Target: a band gap of 4.377 eV for ZrHf3O8 (Pmm2), within 0.005 eV. Setting varied: biaxial strain in the (100) plane. Each run is calculated with PBEsol in VASP 6.6.1. Calculations can be performed at 0, +0.75, +1.5 and +2.25 % only.

The first run, at +0.75 %, gives 4.362 eV. The value is below the target, and the direction is not yet known. A second run is made at +2.25 %, giving 4.277 eV. The direction was wrong. A run at 0 %, on the opposite side, gives 4.379 eV. This value is close enough to the target, and the search stops here.

For reference, the runs described above appear below in the order of execution.

\begin{tabular}{lr}
\hline
strain (\%) & band gap (eV) \\
\hline
0.75 & 4.362 \\
2.25 & 4.277 \\
0 & 4.379 \\
\hline
\end{tabular}